The target is an effective electron mass of 0.062 mₑ, within 0.004 mₑ. The candidates are 8 crystals that contain cadmium. Each is calculated in turn with PBEsol+D3 in GPAW. Before these calculations, the structures had been relaxed with PBE.

Earlier calculations give the minimum direct gap of each candidate. The table lists these values.

| candidate | structure | minimum direct gap (eV) |
|---|---|---|
| MgCd2PbO4 | Amm2 | 1.53 |
| Zn3CdTe2Se2 | P-4m2 | 0.63 |
| Zn2CdTeS2 | Imm2 | 0.53 |
| Zn2CdTe3 | P3m1 | 0.63 |
| Mg2CdHgSe4 | Pmm2 | 0.79 |
| Ga2CdSe4 | I-4 | 1.25 |
| MgZnCdTe3 | P3m1 | 0.82 |
| CdHgPCl | Pmm2 | 1.12 |

We limit the rule to crystals that contain cadmium. For these, earlier results show that a larger minimum direct gap mostly means a larger effective electron mass. The next candidate is chosen accordingly. Ga2CdSe4 is calculated first. Its effective electron mass is 0.129 mₑ. Too high. The next candidate needs a smaller minimum direct gap. We take MgZnCdTe3, at 0.82 eV. The result is 0.084 mₑ. The value is too high. We choose Mg2CdHgSe4, whose minimum direct gap is smaller, at 0.79 eV. It returns 0.094 mₑ. Mg2CdHgSe4 did not behave as expected. Its value moved away from the target. The minimum direct gap alone does not decide the result. We continue. To bring the result down, we choose a crystal with a smaller minimum direct gap, Zn3CdTe2Se2 at 0.63 eV, which gives 0.062 mₑ. This crystal meets the target of 0.062 mₑ. The search stops here.